Task: find the biaxial strain in the (001) plane at which the strain normal to the plane of LuScSi2O7 (C2) reaches −3.1 %, within 0.3 %. Calculations with PBEsol in VASP. Runs are available only at -3, -1.5, +1.5 and +3 %.

Start at −3 %. Result: 3.2 %. Value so far is too high. Since a crystal that is stretched in a plane usually gets thinner across it, the next setting is +1.5 %, which gives −1.6 %. Estimate by straight line: +2.9 %. Next run at +3 %: −3.1 %. This is within the tolerance around the target of −3.1 %, so the search ends here after three runs.